I looked for the biaxial strain in the (001) plane at which CdSiP2 (I-42d) has a minimum direct gap of 1.18 eV, within 0.02 eV. The runs used PBEsol in VASP. The calculations can only be done at -1.5, -0.75, 0, +0.75 and +1.5 %, so those are the values to pick from.

At 0 %, the result was 1.25 eV. That is too high. One run doesn't tell which way to go, so I ran a second one at +1.5 %. It gave 1.10 eV. A straight line through the two latest results hits the target near +0.70 %. The nearest setting is +0.75 %, and there the result was 1.17 eV. This lies within the tolerance of the target. The search took three runs.

For reference, this is the full list of runs in the order they were done.

| strain (%) | minimum direct gap (eV) |
|---|---|
| 0 | 1.25 |
| 1.5 | 1.10 |
| 0.75 | 1.17 |